We require the biaxial strain in the (001) plane that brings the density of InTe (rock salt) to 7.267 g/cm³ (tolerance 0.010 g/cm³). Runs were made with GPAW 26.7.0 at the LDA level. Runs are limited to -1, -0.5, 0, +0.5 and +1 %, and no intermediate settings are available.

The first run, at +0.5 %, gives 7.122 g/cm³. It is known that stretching a crystal usually lowers its density. As the present value is too low, the next run uses −0.5 %, which returns 7.222 g/cm³. A straight line through the last two runs reaches the target at about −0.95 %. The nearest available setting is −1 %, which gives 7.274 g/cm³. This is within tolerance of the target, so the search ends after three runs.